This section determines the biaxial strain in the (0001) plane at which Li2TaSbO6 (R3) has an in-plane stress of 1.62 GPa, to within 0.20 GPa, using PET-OMAD-S calculations in UPET. Only a fixed set of settings could be run, namely -1, -0.5, +0.5 and +1 %.

My first calculation was made at -0.5 % and gave -1.09 GPa. It is known that more stretching needs more tensile stress. Because the current value was too low, this pointed to +1 % as the next setting, and the run there gave 2.34 GPa. According to a linear estimate, the target lies at about +0.69 %. The run at +0.5 %, as close to this as the settings allow, gave 1.19 GPa. This search found no suitable setting. For the neighbouring settings +0.5 % and +1 %, the results lie on either side of 1.62 GPa, each outside the tolerance. I take +0.5 %, at 1.19 GPa, as the closest, and linear interpolation suggests about +0.69 %.

I list the runs here in the order in which they were performed.

| strain (%) | in-plane stress (GPa) |
|---|---|
| -0.5 | -1.09 |
| 1 | 2.34 |
| 0.5 | 1.19 |